**Finding the pressure that sets the band gap of Ta2Mo2O11 (R-3m)**

Goal: find the pressure that gives Ta2Mo2O11 (R-3m) a band gap of 2.81 eV, to within 0.01 eV. Each run is a PBE+D3(BJ) calculation in the unnamed plane-wave code. Calculations exist for 0, 2, 4 and 8 GPa and for no other settings.

The first run, at 0 GPa, gives 2.67 eV. After a first run at the end of the range that came out too low, only one direction is left. 4 GPa gives 2.74 eV.

The linear estimate is about 8.0 GPa. We use 8 GPa, the nearest setting, and obtain 2.80 eV. That is close enough to 2.81 eV. The search stops after three runs.